We look for the pressure at which Ba2TaBiO6 (R-3) has a change in volume per atom of -10.9 %, within 0.4 %, using PBEsol in SIESTA. The set of possible settings is limited to 5, 10, 15 and 20 GPa.

At 15 GPa, the first result is -8.9 %. The result lies too high. A single run shows no direction, so we add one at 10 GPa, giving -6.4 %.

A straight line through the two latest results hits the target at about 19.0 GPa. The closest setting is 20 GPa, with a result of -11.2 %. That is close enough to the target of -10.9 %, and the search stops.